What we set out to find was the biaxial strain in the (001) plane that brought the Fermi velocity of RhIr (P4/mmm) to 6.019 ×10⁵ m/s within 0.009 ×10⁵ m/s, using PBE calculations in FLEUR MaX-R8.1. Only the settings -2.25, -1.5, -0.75 and 0 % are admissible for the calculations.

At -0.75 %, the starting point, the calculation gave 5.939 ×10⁵ m/s. The value so far was too low. One point could not tell us the direction, so a second run at -1.5 % was needed, and it gave 6.000 ×10⁵ m/s. The last change helped but fell short, so the next run went further, at -2.25 %, and gave 6.025 ×10⁵ m/s. That fell inside the tolerance, and we were done after three runs. Interpolating between the runs, we found that exactly 6.019 ×10⁵ m/s would have been reached at about -2.070 %.